The question is at which pressure the lattice parameter c of Ti2CN (P4/mmm) reaches 4.2931 Å, within 0.0020 Å. We answer it with LAK calculations in VASP. We can only run the calculation at a fixed set of settings, namely 0, 2, 4, 6 and 8 GPa.

So first we try 0 GPa. That gives 4.3219 Å.

The value so far is too high. We know that pressure usually shortens the lattice parameters, so the next setting should lie on the side that corrects this. That points to 4 GPa, which gives 4.3022 Å.

Using a straight line through the two latest runs, we'd expect the target at about 5.8 GPa. We run the nearest setting, 6 GPa, and get 4.2926 Å.

This is close enough to the target of 4.2931 Å, and we can stop.